Here we search for the strain along [001] under uniaxial stress that gives AlGa2As2P (Imm2) a minimum direct gap of 1.688 eV, within 0.010 eV, using HSE06@PBE in GPAW. The structures themselves were relaxed with PBE, not with the method used for the values. The choice is limited to -1.2, 0, +1.2 and +2.4 %, the only settings at which runs can be made.

We start at 0 % and get 1.835 eV. Too high. To learn which way to move, we run a second time at +1.2 % and get 1.763 eV. Draw a straight line through the last two results: it hits the target near +2.4 %. The nearest setting we can use is +2.4 %, and it gives 1.685 eV. That is close enough to 1.688 eV, so we stop.